Density of PbS (rock salt) as a function of biaxial strain in the (001) plane

The biaxial strain in the (001) plane at which PbS (rock salt) attains a density of 7.577 g/cm³, within 0.020 g/cm³, is sought through calculations with PET-OMAD-S in UPET. The runs are restricted to 0, +1, +2 and +3 %.

The search starts at 0 %, with 7.718 g/cm³.

The value so far is too high. Since stretching a crystal usually lowers its density, the next run uses +2 %, which gives 7.446 g/cm³.

A straight line through the last two runs reaches the target at about +1.0 %, and the nearest available setting, +1 %, gives 7.580 g/cm³.

This is within the tolerance of the target, and the search ends.

The table below gives every run in sequence.

| strain (%) | density (g/cm³) |
|---|---|
| 0 | 7.718 |
| 2 | 7.446 |
| 1 | 7.580 |